### Selecting among crystals of space group R3 that contain germanium by minimum optical phonon frequency

This search covers 9 crystals of space group R3 that contain germanium. The goal is a minimum optical phonon frequency of 131.9 cm⁻¹ within 3.0 cm⁻¹, and candidates are calculated one after another using PET-OMAD-S in UPET.

For each candidate we already have the volume per atom from previous calculations, as listed here:

| candidate | volume per atom (Å³) |
|---|---|
| Ni4Si3Ge | 11.55 |
| MgZnGe2O6 | 9.86 |
| Mg2HfGeSe6 | 22.98 |
| Mg2TiGeSe6 | 22.05 |
| MgCdGe2O6 | 10.54 |
| Si5GeSnC5 | 12.60 |
| Zn2Ge2N3Cl3 | 14.42 |
| Nb3V3GaGe | 14.94 |
| Ru4Si3Ge | 13.17 |

We rely on a trend seen earlier for crystals of space group R3 that contain germanium: where the volume per atom is larger, the minimum optical phonon frequency is mostly lower. This helps decide which candidate comes next. We start with Mg2HfGeSe6. It gives 62.0 cm⁻¹. Since the value is too low, the next choice is Si5GeSnC5, whose volume per atom of 12.60 Å³ is smaller. It yields 140.4 cm⁻¹. According to a straight line through the two most recent results, the target corresponds to a volume per atom of about 13.73 Å³. The candidate closest to this value is Ru4Si3Ge, with 13.17 Å³, and it produces 132.8 cm⁻¹. This is close enough to the target, and the search among the candidates ends here after three runs.